Finding the strain along [11-20] under uniaxial stress that sets the transverse strain of Cs6Cl4O (R-3c)

At which strain along [11-20] under uniaxial stress does the transverse strain of Cs6Cl4O (R-3c) reach 0.219 %, within 0.040 %? We answer this with PET-OMAD-S calculations in UPET. The available settings are -1.6, -0.8, +0.8 and +1.6 %. No other settings can be run.

We start at -1.6 %. The result is 0.426 %.

The current value is too high, and a crystal that is stretched in one direction usually shrinks across it. We therefore try +0.8 % and get -0.218 %.

The linear estimate is about -0.83 %. We use -0.8 %, the nearest setting, and obtain 0.206 %.

That matches 0.219 % within the tolerance, and the search is done.

The runs appear below in the order in which they were done.

```
strain (%)  transverse strain (%)
-1.6                        0.426
0.8                        -0.218
-0.8                        0.206
```